A minimum direct gap of 4.7 eV, within 0.2 eV, is sought among 8 crystals that contain silicon, calculating the candidates one by one with SCAN in GPAW. Before these calculations, the structures were relaxed with PBE.

The mean atomic mass of each candidate is already known and is listed below.

```
candidate	mean atomic mass (u)
SiO2 (Fd-3m)	20.03
MgSiN2 (P3m1)	20.10
K4Na4SiGe3As8 (C2)	54.69
TiSi2O6 (C222)	22.23
HfSiO4 (F-43m)	45.10
Si3Sn (R3m)	50.74
Si6GeC5 (P31m)	25.10
Si3Ge (P3m1)	39.22
```

The choice is guided by earlier results for crystals that contain silicon, in which the minimum direct gap is mostly smaller where the mean atomic mass is higher.

The calculation for K4Na4SiGe3As8, taken first, yields 1.0 eV.

Since the result is too low, Si6GeC5 is taken next, with its lower mean atomic mass of 25.10 u. It gives 1.9 eV.

This result is too low, so a crystal with a lower mean atomic mass is taken next: SiO2, with a mean atomic mass of 20.03 u. It gives 6.0 eV.

A straight line through the last two results puts the target at a mean atomic mass of about 21.64 u. Of the crystals left, TiSi2O6 comes nearest, at 22.23 u, and gives 4.7 eV.

The crystal sought is thus found, its value meeting the target of 4.7 eV within the tolerance.